## Screening crystals of space group P3m1 that contain sulfur for a target band gap

Goal: find one of 12 crystals of space group P3m1 that contain sulfur with a band gap of 2.010 eV, within 0.070 eV. Candidates are calculated one by one with WC in GPAW 26.7.0.

The mean atomic mass is already known for each candidate:

```
candidate,mean atomic mass (u)
MgCdS2,50.21
Mg3HgSe2S2,61.95
Zn3Cd3Se2S4,68.30
Zn6SeS5,52.63
Hg2TeS,140.21
Be3CdS4,33.46
Hg6SeS5,120.23
ScAgS2,54.24
InAgS2,71.70
Cd2Hg2SeS3,100.14
MgZnCdS3,49.71
Zn2Hg2SeS3,88.39
```

Among crystals of space group P3m1 that contain sulfur, a higher mean atomic mass mostly goes with a smaller band gap. Earlier results show this, and the search uses it.

1. We start with InAgS2. It gives 0.000 eV.
2. Below the target, so we move to a lower mean atomic mass. Be3CdS4 has 33.46 u and gives 1.966 eV.

This crystal meets the target of 2.010 eV. The search ends here.